Calculations with LAK in VASP were made for one candidate after another, to find among 14 crystals that contain selenium one with a mean nearest-neighbour distance of 2.71 Å within 0.02 Å. The mean atomic mass was already known for every candidate, as listed below.

<table>
<tr><th>candidate</th><th>mean atomic mass (u)</th></tr>
<tr><td>Mg2TeSe (R3m)</td><td>63.80</td></tr>
<tr><td>Be3CdSe4 (P-43m)</td><td>56.92</td></tr>
<tr><td>MgSe (wurtzite)</td><td>51.64</td></tr>
<tr><td>Hg2TeSe (P-4m2)</td><td>151.94</td></tr>
<tr><td>BeSeO4 (I-4)</td><td>25.33</td></tr>
<tr><td>Y2SeO2 (P-3m1)</td><td>57.76</td></tr>
<tr><td>CdSe (wurtzite)</td><td>95.69</td></tr>
<tr><td>MgZnSe2 (P-4m2)</td><td>61.91</td></tr>
<tr><td>Mg3SeO2 (P-3m1)</td><td>30.65</td></tr>
<tr><td>Cd6Te3Se2S (P3m1)</td><td>103.94</td></tr>
<tr><td>CdHg3Se4 (R3m)</td><td>128.76</td></tr>
<tr><td>MgZn2SeS2 (P3m1)</td><td>49.69</td></tr>
<tr><td>Hg2SeS (P3m1)</td><td>128.05</td></tr>
<tr><td>Mg3Cd3Se4S2 (Cm)</td><td>65.85</td></tr>
</table>

Since earlier results for crystals that contain selenium had mostly paired a higher mean atomic mass with a larger mean nearest-neighbour distance, this relation was used to pick the next candidate. The first candidate, Hg2TeSe, gave a mean nearest-neighbour distance of 2.80 Å. Since the value was above the target, the search moved to a lower mean atomic mass with CdHg3Se4, at 128.76 u, which gave 2.72 Å. This was the crystal that had been looked for, and the search ended.